The goal is an electron affinity of 1.640 eV, within 0.100 eV. We test 12 single layers one by one, using HSEsol in the unnamed plane-wave code. The structures come from an earlier relaxation with PBEsol.

Earlier calculations provide the following values of band gap.

| candidate | band gap (eV) |
|---|---|
| IrBr3 | 3.2 |
| RuBr3 | 1.1 |
| AlBr3 | 5.3 |
| PbSeO3 | 4.9 |
| Cr2BrClO2 | 3.1 |
| CrClO | 3.3 |
| Y2Sb4Te9 | 1.4 |
| PbSO3 | 4.9 |
| Sc2Sb4Te9 | 1.2 |
| In2Sb4Te9 | 0.4 |
| Bi2Sb4Te9 | 1.1 |
| CrBrO | 2.9 |

For single layers, band gap and electron affinity mostly move in opposite directions in earlier results. A larger band gap therefore suggests a smaller electron affinity. We start with Bi2Sb4Te9. It gives 4.230 eV. This is too high, so a crystal with a larger band gap is next: PbSO3, with 4.9 eV. It gives 1.641 eV. This crystal is the one sought, and the search stops.